## Finding the share of Cs replaced by Na at which CsRbO2 (Pmmn) reaches a target density

Using r2SCAN in VASP 6.6.1, we searched for the share of Cs replaced by Na at which the density of CsRbO2 (Pmmn) equalled 3.35 g/cm³ within 0.05 g/cm³. Calculations were limited to the settings 0, 16.7, 66.7, 83.3 and 100 %.

The search started with a run at 66.7 %, which gave 3.58 g/cm³. The value was too high. Since one run could not tell us the direction, we tried 0 % next and obtained 4.28 g/cm³. According to a straight line through the two latest points, the target lay near 89 %. A run at 83.3 %, as close to this as possible, gave 3.50 g/cm³. The linear estimate from the last two runs was about 99 %. The closest setting available was 100 %, and it gave 3.37 g/cm³. The value was within the tolerance of the target, which ended the search.